We seek the pressure at which LiCl (wurtzite) has a volume per atom of 19.3 Å³, within 0.1 Å³. The answer comes from r2SCAN calculations in GPAW 26.7.0. The calculations can be done at 0, 1, 2, 3 and 4 GPa only.

The search begins at 0 GPa, with a result of 20.6 Å³. The current result is too high. Because pressure lowers the volume per atom, the search turned to 2 GPa, which gave 19.3 Å³. This meets the target of 19.3 Å³ within the tolerance. The search ends after two runs.